**Screening crystals of space group R-3m that contain oxygen for a chosen basal-plane thermal expansion coefficient at 300 K**

The task is to find, among 13 crystals of space group R-3m that contain oxygen, a crystal with a basal-plane thermal expansion coefficient at 300 K of 9.03 ×10⁻⁶/K, give or take 0.20 ×10⁻⁶/K. We compute the candidates one by one with PBEsol in VASP.

Here is the bulk modulus of each candidate, taken from earlier calculations.

<table>
<tr><th>candidate</th><th>bulk modulus (GPa)</th></tr>
<tr><td>RbYO2</td><td>87.4</td></tr>
<tr><td>CdHgO2</td><td>89.7</td></tr>
<tr><td>NaYO2</td><td>88.3</td></tr>
<tr><td>NaTiO2</td><td>134.5</td></tr>
<tr><td>RbTlO2</td><td>80.5</td></tr>
<tr><td>LiGaO2</td><td>133.1</td></tr>
<tr><td>InCuO2</td><td>135.3</td></tr>
<tr><td>GaCuO2</td><td>166.8</td></tr>
<tr><td>CaHgO2</td><td>75.0</td></tr>
<tr><td>SrHgO2</td><td>62.1</td></tr>
<tr><td>NaTlO2</td><td>84.2</td></tr>
<tr><td>GaInO2</td><td>144.8</td></tr>
<tr><td>AlAgO2</td><td>171.3</td></tr>
</table>

For crystals of space group R-3m that contain oxygen, those with a higher bulk modulus mostly have a smaller basal-plane thermal expansion coefficient at 300 K. We use this to choose the next candidate.

We start with CdHgO2, which gives 9.69 ×10⁻⁶/K.

Above target. LiGaO2 has a higher bulk modulus, 133.1 GPa, and gives 11.94 ×10⁻⁶/K.

Against the rule of thumb, LiGaO2 moves away from the target. The bulk modulus is not all that matters. Since the result is too high, the next candidate has a higher bulk modulus: AlAgO2, at 171.3 GPa, giving 9.06 ×10⁻⁶/K.

This crystal is the one we were looking for.